Finding the share of S replaced by Se that gives Mg2GaAgS4 (Pmn2_1) a chosen density

For Mg2GaAgS4 (Pmn2_1), the question is which share of S replaced by Se brings the density to 4.3 g/cm³ within 0.1 g/cm³. Calculations with PBEsol in VASP were used to find out. The calculations were limited to the settings 0, 37.5, 50, 87.5 and 100 %. Any answer therefore refers to one of these values rather than to a point in between.

The search began with a run at 37.5 %, giving 3.8 g/cm³. This is too low. One result is not enough to tell which way to move, so a second run was done at 50 %, and it gives 4.0 g/cm³. The last step went the right way but not far enough, so the next run was further on, at 100 %. It gives 4.5 g/cm³. The last two runs, joined by a straight line, point to about 80 %. At 87.5 %, the closest setting to that, the value is 4.3 g/cm³. This lies close enough to the target of 4.3 g/cm³, and the search was therefore stopped after four runs.